Here the question is which crystal among 12 crystals of space group I-4m2 that contain oxygen reaches a band gap of 3.0 eV, within 0.1 eV. We calculate the band gap candidate by candidate with LDA in CP2K 2026.2.

Before starting, we gather the formation energy of each candidate from earlier calculations in the following table.

| candidate | formation energy (eV/atom) |
|---|---|
| Y2VPO8 | -3.3392 |
| La3Ti2N3O4 | -2.8540 |
| Ti2SiO2 | -1.7213 |
| Ti2Al3N3O4 | -1.7119 |
| Ti2CO2 | -1.9360 |
| Si2CO2 | -1.7171 |
| VGaSi2O8 | -2.5125 |
| ZrGeO4 | -2.7434 |
| Sc3Ti2N3O4 | -2.5825 |
| LaYV2O8 | -3.2873 |
| VInSi2O8 | -2.4518 |
| Ti2GeO2 | -1.7692 |

The choice of candidates is guided by earlier results for crystals of space group I-4m2 that contain oxygen, in which a higher formation energy mostly comes with a smaller band gap. Our first choice is Ti2GeO2. Its band gap is 0.0 eV. That falls short of the target, so we move to Y2VPO8, which has a lower formation energy of -3.3392 eV/atom. The calculation gives 3.0 eV. This is the crystal we wanted, found after two runs.